At which strain along [010] under uniaxial stress does the mean nearest-neighbour distance of Y2AlSi2 (Immm) come to 2.68 Å, within 0.01 Å? This is determined here with r2SCAN calculations carried out in VASP. For this question, the available settings are 0, +1.5, +3 and +4.5 %. Runs at any setting in between cannot be made.

The first calculation, at +1.5 %, gives 2.70 Å. Stretching a crystal usually moves its atoms apart, as is known from physics. With the current value too high, this fixes the side on which the next setting lies, and 0 % was therefore run. Its result was 2.68 Å. This is close enough to the target to end the search, which took two runs in total.